Which of 14 crystals of space group I-4 has an effective electron mass of 0.60 mₑ, within 0.10 mₑ? Candidates are calculated one at a time with r2SCAN+D3(BJ) using the unnamed code.

The following values of the band gap were calculated earlier. There is one per candidate.

| candidate | band gap (eV) |
|---|---|
| NbAsS4 | 0.373 |
| Zn2GeSnAs4 | 0.570 |
| LiIn2AgSe4 | 1.322 |
| Mg2SiGeN4 | 4.087 |
| HfGe5N8 | 1.999 |
| Ca2SiGeN4 | 4.391 |
| GaAg2BS4 | 2.188 |
| CaMgAlAgS4 | 2.736 |
| Sc2TaVO8 | 2.806 |
| GaAg2BSe4 | 1.415 |
| LiGeBO4 | 5.563 |
| LiGa2AgSe4 | 1.860 |
| LiIn2AgS4 | 1.780 |
| ZrHf2TiO8 | 3.904 |

Earlier results for crystals of space group I-4 show a trend. Those with a larger band gap mostly have a larger effective electron mass. This trend guides the choice of candidates.

For Ca2SiGeN4, the first candidate, the effective electron mass is 0.37 mₑ. The value is too low. The next crystal, LiGeBO4, has a larger band gap of 5.563 eV. The result is 0.58 mₑ. This crystal is the one that was searched for.